This search looked among 11 crystals of three elements for one with a Debye temperature of 183.14 K, within 20.00 K. Candidates were calculated one after another using HISS in the unnamed code. The following table lists the mean atomic mass of each candidate, which was known before any calculation.

| candidate | mean atomic mass (u) |
|---|---|
| ZnCd3Te4 (P3m1) | 114.1 |
| VSnO4 (Cmmm) | 38.9 |
| BaMgSi3 (I-4m2) | 49.2 |
| CaGeO3 (cubic perovskite) | 32.1 |
| TiAlAg2 (P4/mmm) | 72.6 |
| LiGaSe2 (I-42d) | 58.7 |
| Y2C3N6 (C2/m) | 27.1 |
| BaMgGa3 (I-4m2) | 74.2 |
| Y3GaO (Pm-3m) | 70.5 |
| TaV3C4 (Pm-3m) | 47.7 |
| Zn2SeO (P-4m2) | 56.4 |

The choice of the next candidate was guided by earlier results for crystals of three elements: in these, a higher mean atomic mass was mostly found together with a lower Debye temperature.

The search started from CaGeO3, which gave 797.99 K. This was too high, so a crystal with a higher mean atomic mass came next: BaMgGa3, with a mean atomic mass of 74.2 u. It gave 308.34 K. To bring the value down, a higher mean atomic mass was needed. ZnCd3Te4, with a mean atomic mass of 114.1 u, came next and gave 180.80 K. This crystal met the target of 183.14 K and was therefore the one sought.